The question was which of 14 crystals of space group P4/mmm that contain nitrogen would reach a Fermi velocity of 4.54 ×10⁵ m/s, to within 0.20 ×10⁵ m/s. To answer it, the Fermi velocity was calculated for one candidate after another with PBE, using the unnamed plane-wave code.

The following table gives the volume per atom of the candidates, which had been calculated earlier.

| candidate | volume per atom (Å³) |
|---|---|
| Ti2CN | 9.849 |
| TiNbN2 | 10.246 |
| NbRuN2 | 10.414 |
| VMoN2 | 9.566 |
| In2CN | 13.548 |
| Cr2CN | 8.661 |
| Sc2CN | 12.133 |
| Hf2CN | 12.167 |
| TaNbN2 | 10.784 |
| NbVN2 | 9.960 |
| VRuN2 | 9.442 |
| VWN2 | 9.634 |
| Zr2CN | 12.582 |
| ZrAlCN | 11.307 |

For crystals of space group P4/mmm that contain nitrogen, earlier results had shown that a larger volume per atom mostly went with a higher Fermi velocity. The next candidate was chosen with this in mind.

The first calculation was for VMoN2, and the result was 3.65 ×10⁵ m/s.

Since the result was below the target, I moved to a larger volume per atom and took NbVN2 (9.960 Å³). This gave 4.48 ×10⁵ m/s.

The result was within the tolerance, so this crystal was the one looked for.